# Which of the crystals of space group R3m has the lattice parameter a we are after

Here is the search for a lattice parameter a of 4.2838 Å, within 0.0200 Å, among 12 crystals of space group R3m. Each candidate was calculated in turn with PBEsol+D3(BJ) in VASP 6.6.1.

Here are the known values of the mean atomic mass for all the candidates.

\begin{tabular}{lr}
\hline
candidate & mean atomic mass (u) \\
\hline
In2AsP & 83.88 \\
ZnCdAsCl & 72.04 \\
AlInSbAs & 84.62 \\
Al2TeSe & 65.13 \\
Zn2In2S5 & 57.86 \\
BiSbTe2Se & 132.98 \\
AlAgSe2 & 73.20 \\
AlCuSe2 & 62.12 \\
MgZnO2 & 30.42 \\
AlInAsP & 61.92 \\
NaHS & 18.69 \\
Hg2TeSe & 151.94 \\
\hline
\end{tabular}

Earlier results for crystals of space group R3m show that those with a higher mean atomic mass mostly have a larger lattice parameter a as well, so I used that to guide the choice. The first candidate was AlAgSe2, and its lattice parameter a came out as 4.0619 Å. The value was below the target. Going to a higher mean atomic mass meant AlInSbAs, at 84.62 u, which gave 4.2764 Å. The target is met by AlInSbAs, with 4.2764 Å, and the search needed two runs.